Here the target is a strain normal to the plane of -0.52 % for SiC (P6_3mc), within 0.06 %, and the quantity we vary is the biaxial strain in the (0001) plane. Calculations are done with PBE in VASP. Keep in mind that calculations are available only at -3, -1.5, +1.5 and +3 %, so the answer has to be one of these settings.

Starting at -1.5 %, we find 0.30 %.
So far the result is too high. Recall that a crystal that is stretched in a plane usually gets thinner across it. Following that, we try +3 % next and obtain -0.53 %.
That is within the tolerance, which ends the search after two runs.
An interpolation between the calculated points puts the exact value of -0.52 % at roughly +2.95 %.